# Tuning the volume per atom of MgP4 (P2_1/c) by share of P replaced by As

Question: at which share of P replaced by As does the volume per atom of MgP4 (P2_1/c) reach 23.12 Å³, within 0.20 Å³? Answered by calculations with PBEsol in VASP. Only the settings 0, 12.5, 50, 75 and 100 % are available for calculation.

Starting at 0 %: 19.30 Å³.

The starting setting was at one end of the range, and it fell short. Hence only settings on the opposite side are left, and 12.5 % is tried next, giving 19.78 Å³.

By a straight line through the last two points, the target lies at about 99 %. Next run at 100 %, the nearest possible setting, gives 23.02 Å³.

This is close enough to the target, and the search ends here after three runs.

The following table gives every run above, in chronological order.

<table>
<tr><th>share replaced (%)</th><th>volume per atom (Å³)</th></tr>
<tr><td>0</td><td>19.30</td></tr>
<tr><td>12.5</td><td>19.78</td></tr>
<tr><td>100</td><td>23.02</td></tr>
</table>